**Which of the crystals that contain ruthenium has the wanted density of states near the Fermi level?**

This example searches among 9 crystals that contain ruthenium. The goal is a density of states near the Fermi level of 1.201 states/eV per atom, within 0.020 states/eV per atom. Each run calculates one candidate with WC in SIESTA. Structure relaxation was done earlier, with PBEsol. For every candidate we already know the mean atomic mass. The table gives it.

| candidate | structure | mean atomic mass (u) |
|---|---|---|
| RuRe | P3m1 | 144 |
| KLaHfRuO6 | F-43m | 55 |
| AlRu2W | Heusler | 103 |
| LaMnRuSi2 | I-4m2 | 70 |
| RuSbO3 | R3c | 54 |
| Nb2CuRu | P4/mmm | 88 |
| TiNbRu2 | P4/mmm | 86 |
| RuBiO3 | R3c | 72 |
| InRu2W | Heusler | 125 |

Among crystals that contain ruthenium, a higher mean atomic mass mostly goes with a higher density of states near the Fermi level. This is known from earlier results, and it guides our choice.

The first candidate is RuSbO3. Its density of states near the Fermi level comes out as 0.458 states/eV per atom. The value is below the target. The next candidate should have a higher mean atomic mass. We take InRu2W, whose mean atomic mass is 125 u. The result is 1.193 states/eV per atom. This matches the target of 1.201 states/eV per atom, so this crystal is the answer.